Pressure as a control on the mean nearest-neighbour distance of InP (zinc blende)

Our target is a mean nearest-neighbour distance of 2.50 Å for InP (zinc blende), within 0.01 Å. We vary the pressure and calculate each setting with PBEsol+D3(BJ) in SIESTA. We treat the settings as a discrete list: 0, 2, 4 and 6 GPa. A run at any value outside this list is not possible.

The first run, at 0 GPa, gives 2.54 Å.

So far the result is too high. We know that pressure usually brings the atoms closer together. This points us to 4 GPa, and the run there gives 2.50 Å.

With this value inside the tolerance, the search is complete after two runs.